Calculations with PET-OMAD-S in UPET were used to determine the biaxial strain in the (001) plane at which the in-plane stress of Ba2SrTi3O9 (Amm2) reaches −2.8 GPa, within 0.5 GPa. No settings other than -1.6, -0.8, +0.8 and +1.6 % were considered in the calculations.

At +0.8 %, the first run yields 2.6 GPa. The next run used −0.8 %, which gave −2.8 GPa. This setting was chosen on the side indicated by physics, since more stretching needs more tensile stress and the preceding value was too high. The target −2.8 GPa is thereby reached within the tolerance, and no further runs were made.